At which share of Mo replaced by Cr does the lattice parameter c of FeCoMo4B4 (P4/m) reach 3.158 Å, within 0.007 Å? Calculations with PBE in Quantum ESPRESSO are used to find it. Runs are possible at 0, 25, 50, 75 and 100 % only.

The first run, at 75 %, gives 3.047 Å. Too low. To find the direction, a second run follows at 25 %, giving 3.145 Å. Moving further the same way, to 0 %, gives 3.181 Å. The target, 3.158 Å, lies between the results for 0 % and 25 %, which are adjacent settings. Both miss the tolerance. Closest: 25 % (3.145 Å). A straight line between the two points gives about 16 %.

All runs from the text above, in order of execution, are collected in the table below.

```
share replaced (%)	c (Å)
75	3.047
25	3.145
0	3.181
```